Finding the pressure at which Pd2Ge (P6_3/mmc) reaches a target lattice parameter a

Goal: find the pressure that gives Pd2Ge (P6_3/mmc) a lattice parameter a of 4.2750 Å, to within 0.0030 Å. Method: PBEsol in CP2K 2026.2. Runs are possible only at 0, 2.5, 5, 7.5 and 10 GPa.

The search begins at 0 GPa, where the value is 4.3066 Å.

So far the value is too high. Physics helps here: pressure usually shortens the lattice parameters. The next run therefore uses 5 GPa and gives 4.2764 Å. The tolerance is met, and no further run is needed.